# Setting the lattice parameter c of TiMo (R-3m) by variation of pressure

Calculations with PBEsol, performed in GPAW 26.7.0, were used to establish at which pressure the lattice parameter c of TiMo (R-3m) came to 12.02 Å within a tolerance of 0.01 Å. Runs were possible only at the following settings: 0, 1.5, 3 and 6 GPa.

At 0 GPa, the initial calculation yielded 12.13 Å. The current value was too high, and because pressure usually shortens the lattice parameters, the search turned to the side this implied. At 1.5 GPa the result was 12.10 Å. A straight line through the last two results reached the target at about 5.5 GPa. The nearest available setting was 6 GPa, which gave 12.01 Å. With 12.01 Å at 6 GPa, the target of 12.02 Å was met. In total, three runs were made.

Every run mentioned above appears in the following table, arranged in the order of execution.

```
pressure (GPa),c (Å)
0,12.13
1.5,12.10
6,12.01
```